At which pressure does the mean nearest-neighbour distance of Cu3SeO2 (P-6m2) reach 1.920 Å within 0.001 Å? Determined by calculations with PBEsol in GPAW 26.7.0. Of all settings, only 0, 2.5, 5 and 7.5 GPa can be used for runs.

The first run, at 0 GPa, gives 1.936 Å. The value so far is too high. Since pressure usually brings the atoms closer together, the next setting is 2.5 GPa, which gives 1.928 Å. The last two runs, joined by a straight line, put the target near 5.0 GPa. At 5 GPa, the closest setting available: 1.920 Å. That matches 1.920 Å within tolerance, and the search stops here, after three runs.